Using PBE in the unnamed plane-wave code, we searched for the pressure at which SiO2 (rutile) has a volume per atom of 7.83 Å³, within 0.04 Å³. Only -2, -1, 0, 3, 7, 15, 30, 50, 75 and 100 GPa are available as settings for the runs.

The first run, at 0 GPa, gives 8.04 Å³. It is known that pressure lowers the volume per atom. The result so far was too high, so the next setting was 50 GPa. This gave 7.02 Å³. The linear estimate is 10.3 GPa. The nearest setting we can use is 7 GPa. It gives 7.84 Å³. The result is close enough to 7.83 Å³, so no further runs were needed.